# The shear strain between [010] and [001] required for a prescribed mean nearest-neighbour distance in HfTa5C6 (C2/m)

I ask at which shear strain between [010] and [001] the mean nearest-neighbour distance of HfTa5C6 (C2/m) reaches 2.2336 Å, within 0.0006 Å, and answer this with SevenNet-0 calculations in SevenNet 0.13.0. Only the settings 0, +0.75, +1.5 and +2.25 % could be computed, so the answer has to be chosen from among them.

The initial run at 0 % gives a value of 2.2412 Å.
My first result, obtained at one limit of the settings, exceeded the target. With only one direction left to explore, I ran +0.75 % next and obtained 2.2380 Å.
From a linear estimate based on the last two runs, I expect the target near +1.78 %. I run the closest available setting, +1.5 %, and obtain 2.2338 Å.
This matches the target of 2.2336 Å within the tolerance, so I stopped the search after three runs.